The aim is to find, among 9 crystals of space group I4/mmm that contain tin, one with a formation energy of −0.0821 eV/atom to within 0.0100 eV/atom. Each candidate is calculated in turn with LDA in GPAW. Earlier calculations give the volume per atom of each candidate:

<table>
<tr><th>candidate</th><th>volume per atom (Å³)</th></tr>
<tr><td>Sn3PbTe2Se2</td><td>28.35</td></tr>
<tr><td>AuSn2</td><td>22.30</td></tr>
<tr><td>NiCuSn</td><td>13.91</td></tr>
<tr><td>CuAuSn</td><td>17.27</td></tr>
<tr><td>Sn2Pb2Se3S</td><td>25.91</td></tr>
<tr><td>CuAgSn</td><td>17.19</td></tr>
<tr><td>SnPb2TeSe2</td><td>28.22</td></tr>
<tr><td>SnPb3Te2Se2</td><td>29.36</td></tr>
<tr><td>SrAg2Sn2</td><td>23.87</td></tr>
</table>

In earlier results for crystals of space group I4/mmm that contain tin, the volume per atom and the formation energy mostly moved in opposite directions, with a larger volume per atom matching a lower formation energy. This informs which candidate comes next.

We begin with SnPb3Te2Se2, which gives −0.3863 eV/atom. Too low. The next choice is AuSn2, whose volume per atom of 22.30 Å³ is smaller, and its result is −0.0887 eV/atom. The result is close enough to −0.0821 eV/atom, and this crystal completes the search.